Candidates among crystals of three elements for a required minimum direct gap

Among 10 crystals of three elements, a crystal with a minimum direct gap of 3.31 eV (tolerance 0.08 eV) is sought. Candidates are calculated one after the other with HSE06@PBE using GPAW 26.7.0. Structural relaxation was carried out in advance with PBE. Each candidate is listed with its mean atomic mass, which is known beforehand.

```json
[
  {"candidate": "MgCd3O4", "structure": "P-43m", "mean atomic mass (u)": 53},
  {"candidate": "ZnCd3Te4", "structure": "Cm", "mean atomic mass (u)": 114},
  {"candidate": "NaLiSe", "structure": "half-Heusler", "mean atomic mass (u)": 36},
  {"candidate": "SrSnSe3", "structure": "Pnma", "mean atomic mass (u)": 89},
  {"candidate": "Sr4Sb2O", "structure": "I4/mmm", "mean atomic mass (u)": 87},
  {"candidate": "Si3Ge4Sn", "structure": "P-4m2", "mean atomic mass (u)": 62},
  {"candidate": "MgHfAs2", "structure": "I-42d", "mean atomic mass (u)": 88},
  {"candidate": "Al5As2P3", "structure": "Imm2", "mean atomic mass (u)": 38},
  {"candidate": "CaZn3Te4", "structure": "Amm2", "mean atomic mass (u)": 93},
  {"candidate": "Zr3Sn3N8", "structure": "R-3m", "mean atomic mass (u)": 53}
]
```

The choice is guided by earlier results for crystals of three elements, in which the minimum direct gap is mostly smaller where the mean atomic mass is higher.

A first calculation is made for MgCd3O4, giving 1.72 eV. Since the result is too low, a lower mean atomic mass is required. The candidate NaLiSe (36 u) gives 3.35 eV. The search is ended here, since this crystal is the one sought. It was found after two runs.